At which share of Mo replaced by Ta does the lattice parameter a of Nb2WMo2 (Fmm2) come to 3.2442 Å, within 0.0030 Å? Calculations with PET-OMat-S, carried out in UPET 0.3.1, are used to answer this. Only the settings 0, 25, 50, 75 and 100 % are available for the runs.

Starting at 75 %, the calculation gives 3.2566 Å. As the value exceeds the target and one point gives no direction, a second calculation is carried out at 100 %. It yields 3.2741 Å. Taking the last two runs and assuming a straight line, the target is expected near 57 %. The nearest possible setting is 50 %, and it gives 3.2429 Å. This result is acceptable within the tolerance, which ends the search.

All of the runs discussed above appear in the following table, in chronological order.

| share replaced (%) | a (Å) |
|---|---|
| 75 | 3.2566 |
| 100 | 3.2741 |
| 50 | 3.2429 |